**Matching a target Debye temperature within a set of crystals that contain tantalum**

Among 9 crystals that contain tantalum, we look for one with a Debye temperature of 366 K, within 10 K, calculating the Debye temperature with GFN1-xTB in tblite for one candidate at a time. For reference, the table below lists the volume per atom of each candidate, taken from earlier calculations.

```
candidate         volume per atom (Å³)
TaW7 (P2/m)                      16.73
TaNb6 (I4/mmm)                   18.74
TaW6 (C2/m)                      16.59
TaNbW12 (Cmmm)                   16.74
TaSi5C6 (P3m1)                   11.71
TaSi5C6 (P31m)                   11.79
TaSi3Ge4 (P-43m)                 22.91
TaW7 (Cmmm)                      17.03
TaSi5Ge6 (C2)                    22.99
```

Earlier work on crystals that contain tantalum shows that their volume per atom and Debye temperature mostly move in opposite directions: a larger volume per atom tends to mean a lower Debye temperature. This informs our choice.

The search starts with TaSi5C6 (P3m1), which gives 682 K. The value lies above the target, so we move to TaNb6, whose larger volume per atom of 18.74 Å³ should help. It gives 267 K. Following a straight line through the previous two results, the target lies at a volume per atom of about 17.06 Å³. We therefore take TaW7 (Cmmm), whose volume per atom of 17.03 Å³ is closest among the rest, and obtain 360 K. That result lies within the tolerance, which makes this crystal the one sought. The search took three runs in total.